# Searching films that contain germanium for a target ionisation energy

Among 14 films that contain germanium, we seek one whose ionisation energy is 5.35 eV, within 0.10 eV. Calculations with PBEsol in Quantum ESPRESSO 7.5 check the candidates one at a time. The band gap of every candidate is already known from earlier calculations. Here they are.

| candidate | crystal structure | film | band gap (eV) |
|---|---|---|---|
| Si2Ge2F(010) | – | 13 Å, H-capped, F at the surface | 0.2 |
| Hf3Ge2O10(001) | – | 8 Å, Ge at the surface | 2.6 |
| PtGeO3(010) | Cc | 17.6 Å | 0.4 |
| Si3Ge2Sn(100) | Imm2 | 8.0 Å, H-capped | 0.8 |
| Ge4Br(111) | – | 13 Å, H-capped, Br at the surface | 0.2 |
| Al2SiGeO7(010) | Cm | 7.8 Å | 2.9 |
| CdGeP2(11-20) | R3m | 4.0 Å | 1.3 |
| Ge2Sn(100) | C2/m | 6.3 Å, H-capped | 0.8 |
| Si2GeSnC2(11-20) | P3m1 | 5.2 Å | 0.0 |
| SiGe(001) | Pmma | 16.6 Å, H-capped | 0.7 |
| Ge2SnO6(001) | C2/c | 8.0 Å | 1.1 |
| GeO2(100) | – | 11 Å, O at the surface | 2.1 |
| HfPtGe(110) | half-Heusler | 4.3 Å | 0.2 |
| Si2Ge5C(11-20) | P3m1 | 9.4 Å | 0.3 |

Among films that contain germanium, a larger band gap mostly goes with a higher ionisation energy, according to earlier results. The search uses this to pick the next candidate.

First up is GeO2(100), with an ionisation energy of 8.33 eV. The result is above the target. We turn to a crystal with a smaller band gap: Si2GeSnC2(11-20), at 0.0 eV. Its result is 4.56 eV. Draw a straight line through the last two points. It reaches the target at a band gap of roughly 0.4 eV. PtGeO3(010), at 0.4 eV, is the closest match left. It gives 5.83 eV. To bring the value down, we need a smaller band gap. Ge4Br(111) has 0.2 eV and gives 5.41 eV. So the search has found its crystal. It took four runs.